Using MACE-MPA-0 in MACE, runs at several settings of strain along the line at right angles to a shortest lattice vector under uniaxial stress are made until the mean nearest-neighbour distance of GeSb2Te3Se (single layer) lies within 0.0005 Å of 2.9329 Å. At settings other than 0, +1.2, +2.4 and +3.6 %, no runs are possible.

Starting at 0 %, the result is 2.9384 Å. Result of the first run: too high, at an extreme setting. That leaves the settings on one side only. Next: +1.2 %, which gives 2.9359 Å. Next comes +2.4 %, the available setting nearest to +2.6 %, where a straight line through the last two runs reaches the target. It gives 2.9329 Å. The search therefore ends here, after three runs, with a result close enough to 2.9329 Å.

Listed below, in order of execution, are the runs described so far.

| strain (%) | mean nearest-neighbour distance (Å) |
|---|---|
| 0 | 2.9384 |
| 1.2 | 2.9359 |
| 2.4 | 2.9329 |